Using SIESTA 5.4.2 with LDA, runs for PtS (P4_2/mmc) at different values of biaxial strain in the (001) plane are made until the band gap comes within 0.01 eV of 0.31 eV. We can run at -1.5, -0.75, 0, +0.75 and +1.5 %, with nothing in between.

The search starts at 0 %, which gives 0.33 eV. The value lies above the target. Since one run cannot tell which direction helps, a second is made at -1.5 %, with 0.28 eV. Drawing a straight line through the two latest results puts the target at about -0.60 %, so -0.75 % is used as the nearest available setting. Result: 0.31 eV. Close enough to 0.31 eV. Done after three runs.

The table below collects every run so far, in order of execution.

```
strain (%),band gap (eV)
0,0.33
-1.5,0.28
-0.75,0.31
```